The biaxial strain in the (001) plane at which AlP (zinc blende) has a volume per atom of 21.03 Å³ (tolerance 0.04 Å³) is determined from a series of PBEsol calculations with VASP. Calculations are available only at -1.5, 0, +1.5 and +3 %.

Starting at 0 %, the value obtained is 20.47 Å³.

The result is too low. The next setting, +1.5 %, was taken on the side indicated by the fact that stretching a crystal usually gives it more volume. It gave 20.75 Å³.

By a linear estimate from the two latest runs, the target lies at about +3.0 %. The run is made at +3 %, the nearest possible setting, and gives 21.01 Å³.

This satisfies the tolerance for the target value 21.03 Å³, and the search ends after three runs.